For Mg2Cd4Se3S3 (P3m1), I look for the pressure that brings the lattice parameter a to 4.0499 Å, with a tolerance of 0.0080 Å. Each run is an r2SCAN calculation in VASP. For this question, I am limited to 0, 2, 4, 6 and 8 GPa.

I start with a run at 0 GPa and obtain 4.2060 Å. My result is too high at this point. Since pressure usually shortens the lattice parameters, the next setting should be 2 GPa. It gives 4.1589 Å. If I draw a straight line through the last two results, it meets the target near 6.6 GPa. I run the closest available setting, 6 GPa, and obtain 4.0815 Å. From the last two runs, a straight line suggests about 7.6 GPa. I take 8 GPa, the nearest available setting, which gives 4.0485 Å. With this I have reached 4.0499 Å within the tolerance, after four runs in all.